# Finding the share of S replaced by Te at which GeSeS (single layer) reaches a target lattice parameter b

We look for the share of S replaced by Te that brings the lattice parameter b of GeSeS (single layer) to 6.21 Å (tolerance 0.01 Å), using SevenNet-l3i5 in SevenNet. Runs are possible only at 0, 25, 50, 75 and 100 %.

Starting at 100 %, the calculation returns 6.58 Å.

The first run uses the setting at one end of the range and gives a value that is too high. Only settings on one side remain, so 50 % comes next. It gives 6.31 Å.

The last two runs, joined by a straight line, point to about 31 %. The next run, at 25 %, the nearest available setting, gives 6.23 Å.

The step moves toward the target but stops short, so we go further, to 0 %, and obtain 6.21 Å.

This meets the target of 6.21 Å within the tolerance, and the search stops.